What biaxial strain in the (10-10) plane brings the mean nearest-neighbour distance of ZrSiC2 (P6_3mc) to 1.9314 Å? We accept anything within 0.0010 Å and find it with PBEsol calculations in VASP. The list of possible settings is short: -3, -2, -1 and 0 %. Nothing outside that list can be run.

Starting at 0 %, we get 1.9513 Å. The result is too high. It helps to recall that stretching a crystal usually moves its atoms apart. Following that, we try -2 %, which gives 1.9314 Å. We can stop here. The run at -2 % gives 1.9314 Å, close enough to 1.9314 Å, and the search took two runs.